For Ga2PbO4 (Ama2), which share of Ga replaced by Al brings the lattice parameter b to 9.363 Å, within 0.008 Å? Each trial is a PBEsol calculation in VASP. The available settings are 0, 25, 50, 75 and 100 %. There are no runs at any other setting.

The first run is at 100 % and gives 9.211 Å.
Too low at an extreme setting means the search can only move one way. The next run uses 75 % and returns 9.251 Å.
A straight line through the last two runs reaches the target at about 5 %. The nearest available setting is 0 %, which gives 9.368 Å.
That is within the tolerance, so the search stops here.